We look for the biaxial strain in the (0001) plane at which Si2GeSn (P3m1) has a strain normal to the plane of 1.513 %, within 0.100 %, using PET-OMAD-S calculations in UPET. Calculations are available only at the following settings: -3, -1.5, +1.5 and +3 %.

Starting at +1.5 %, the run gives -0.741 %. So far the result is too low. It is known that a crystal that is stretched in a plane usually gets thinner across it. The search therefore continues with -3 % and obtains 1.487 %. Here the result meets the tolerance, and the search ends.